The shortest interatomic distance of 10 crystals that contain thallium is to be calculated with PBEsol in the unnamed code, one candidate at a time, until one meets 3.14 Å within 0.05 Å. The mean atomic mass is already known for every candidate and is listed in the table below.

```json
[
  {"candidate": "Tl5Te3", "structure": "I4/mcm", "mean atomic mass (u)": 175.59},
  {"candidate": "Tl3VSe4", "structure": "I-43m", "mean atomic mass (u)": 122.50},
  {"candidate": "Tl2GeF6", "structure": "P-3m1", "mean atomic mass (u)": 66.15},
  {"candidate": "TaTlO3", "structure": "cubic perovskite", "mean atomic mass (u)": 86.67},
  {"candidate": "TlSe", "structure": "I4/mcm", "mean atomic mass (u)": 141.68},
  {"candidate": "Tl2O", "structure": "antifluorite", "mean atomic mass (u)": 141.59},
  {"candidate": "TlInTe2", "structure": "I4/mcm", "mean atomic mass (u)": 143.60},
  {"candidate": "TlBr", "structure": "CsCl type", "mean atomic mass (u)": 142.14},
  {"candidate": "Tl2S", "structure": "antifluorite", "mean atomic mass (u)": 146.94},
  {"candidate": "Rb2LiTlBr6", "structure": "Fm-3m", "mean atomic mass (u)": 86.17}
]
```

Since earlier results for crystals that contain thallium show a higher mean atomic mass mostly accompanying a larger shortest interatomic distance, the search among them relied on this tendency.

The search starts with TlSe, for which the shortest interatomic distance is 2.70 Å. This is too low, so a crystal with a higher mean atomic mass comes next: Tl5Te3, whose mean atomic mass is 175.59 u. It gives 3.15 Å. Since this result lies within the tolerance, the crystal is the one sought, and no further candidates were needed.